Using PET-OMat-S in UPET, the volume per atom of CoRuSi4 (P4/mmm) is calculated at several values of the pressure until it comes to 13.4 Å³, within 0.1 Å³. The calculations are limited to 0, 4, 8, 12 and 16 GPa, and no other settings are possible.

A first calculation at 0 GPa gives 14.1 Å³. The value so far is too high. Since pressure lowers the volume per atom, the next setting should lie on the side that corrects this, so the next run uses 4 GPa. It gives 13.7 Å³. From the last two results, a straight line meets the target at roughly 7.0 GPa. The run at 8 GPa, the closest available, gives 13.4 Å³. The result falls within the tolerance. No further runs are needed.